The question addressed is at which shear strain between [001] and [110] the minimum direct gap of AlAs (zinc blende) reaches 1.779 eV, within 0.009 eV. This is answered by WC calculations in GPAW with local orbitals. Relaxation of the crystal structures was carried out earlier with r2SCAN. For this question, results can be obtained at 0, +1.2, +2.4 and +3.6 % only.

A first run was made at +1.2 %, giving 1.840 eV. The result is too high. Since one run does not show which way to go, a second run was made at +2.4 %, giving 1.777 eV. The value is accepted, since it falls within the tolerance of the target. The search ends after two runs.